Adjusting biaxial strain in the (001) plane to obtain a given mean nearest-neighbour distance for Na3LiNb4O12 (C2)

The question is at which biaxial strain in the (001) plane the mean nearest-neighbour distance of Na3LiNb4O12 (C2) reaches 1.9655 Å, within 0.0005 Å. I answer it with PET-MAD-S 1.6 calculations in UPET. The protocol allows runs at -1.5, -0.75, 0, +0.75 and +1.5 % and at no other settings.

The first run, at +0.75 %, gives 1.9720 Å.

The last run left the value too high. Given that stretching a crystal usually moves its atoms apart, the next setting should be 0 %. With it I get 1.9694 Å.

The direction was right, but the step too short. At -0.75 %, further on, the result is 1.9666 Å.

The value moved toward the target without reaching it, so I continue to -1.5 %. It gives 1.9642 Å.

Between -1.5 % and -0.75 % there is no further setting to try, and the target of 1.9655 Å falls between their results. Neither is within the tolerance. Closest: -0.75 %, giving 1.9666 Å. Linear estimate for the target: about -1.09 %.